# Which of the crystals that contain lead has the wanted maximum zone-centre phonon frequency without LO shift

Here I look among 11 crystals that contain lead for one with a maximum zone-centre phonon frequency without LO shift of 166 cm⁻¹ within 20 cm⁻¹, calculating each candidate in turn with SevenNet-0 in SevenNet 0.13.0.

The table below shows the volume per atom for every candidate, taken from earlier calculations.

| candidate | volume per atom (Å³) |
|---|---|
| LaAl2Pb2 (P-3m1) | 28.747 |
| Ba2CaPb3O9 (P-3m1) | 16.127 |
| NbRuPb2O6 (P4/mmm) | 13.397 |
| PbSe (P6_3/mmc) | 37.302 |
| ZrAl2PbSe6 (I-42m) | 22.938 |
| ScTaPb2O6 (Pmm2) | 14.158 |
| AuGe2Pb2 (Aea2) | 24.864 |
| LaPb2BiO6 (P4/mmm) | 17.653 |
| La2ZrPbO6 (R-3) | 16.809 |
| Pb3SeS2 (I4/mmm) | 28.100 |
| Au2PbAsP (Amm2) | 23.984 |

In earlier results for crystals that contain lead, the maximum zone-centre phonon frequency without LO shift is mostly lower when the volume per atom is larger. This tells me which candidate to try.

My first choice is NbRuPb2O6, which gives 618 cm⁻¹. To bring the value down I need a larger volume per atom, so I calculate Pb3SeS2 (28.100 Å³) and find 166 cm⁻¹. This crystal is the answer, and I need no further candidates.